Which of 12 crystals that contain tin has a band gap of 1.351 eV within 0.100 eV? The band gap is calculated with HSE06@PBE in GPAW 26.7.0, one candidate at a time. Prior to these calculations, the structures were relaxed with PBEsol.

Known values of mean atomic mass for the candidates are given below.

| candidate | structure | mean atomic mass (u) |
|---|---|---|
| Si2SnS2O4 | P1 | 33.67 |
| Si2GeSnO8 | Immm | 31.29 |
| Mg2Sn2SeS3 | Cm | 57.65 |
| Cs2Sn2Br3Cl3 | P4mm | 84.93 |
| HfSn2O6 | I4/mmm | 56.88 |
| K2SnCl6 | P2_1/c | 45.51 |
| Hf3Sn3N8 | R-3m | 71.69 |
| Mg5SnO6 | Cm | 28.02 |
| Sn2Pb4Te3Se3 | Cm | 140.49 |
| SrZrSnPbO6 | P4/mmm | 60.07 |
| Ge3SnO8 | C222 | 38.72 |
| MgSnO3 | C2/m | 38.20 |

Among crystals that contain tin, a higher mean atomic mass has mostly gone with a smaller band gap in earlier results. The choice is guided by this. We start with Sn2Pb4Te3Se3, whose band gap comes out as 0.412 eV. Since the result is too low, we turn to a lower mean atomic mass and take Cs2Sn2Br3Cl3 (84.93 u). It gives 1.106 eV. The straight line through the last two results reaches the target near a mean atomic mass of 65.32 u. The nearest candidate left is SrZrSnPbO6 (60.07 u), with 3.633 eV. Linearly, the last two results point to a mean atomic mass of about 82.52 u. Among the remaining candidates, Hf3Sn3N8 (71.69 u) is closest. It gives 1.329 eV. This result is within tolerance of the target, so this is the crystal sought.